Searching crystals that contain tin for a specified minimum direct gap

Which of 11 crystals that contain tin has a minimum direct gap of 0.765 eV, within 0.100 eV, is determined by calculating the minimum direct gap of one candidate at a time with PBEsol in Quantum ESPRESSO 7.5.

For each candidate, the formation energy from earlier calculations is given in the following table.

| candidate | structure | formation energy (eV/atom) |
|---|---|---|
| TiSnPb2O6 | Fm-3m | -1.89 |
| GeSnSeS | Pmc2_1 | -0.38 |
| Hf2TiSnO8 | I-42m | -2.96 |
| Ca3HfSnO7 | I4mm | -2.80 |
| SiGe2SnO8 | Pmmm | -1.89 |
| Sr2TiSnO6 | Pmm2 | -2.77 |
| Cs2SnF6 | Fm-3m | -2.77 |
| K4SnTe4 | P-43m | -0.72 |
| SrCaSn2O6 | Fm-3m | -2.18 |
| Na2SnPbI6 | P4/mmm | -0.83 |
| HfSnO4 | P2_1/c | -2.65 |

For crystals that contain tin, earlier results indicate that the minimum direct gap is mostly smaller where the formation energy is higher. This trend is used to select the next candidate.

The first calculation, for Sr2TiSnO6, gives 2.768 eV. This is above the target, so a crystal with a higher formation energy is taken next: SiGe2SnO8, with a formation energy of -1.89 eV/atom. It gives 1.578 eV. As the result lies above the target, K4SnTe4 is chosen next for its higher formation energy of -0.72 eV/atom. It yields 0.824 eV. The value is within the tolerance of the target, so this is the crystal that was looked for, and three runs were needed.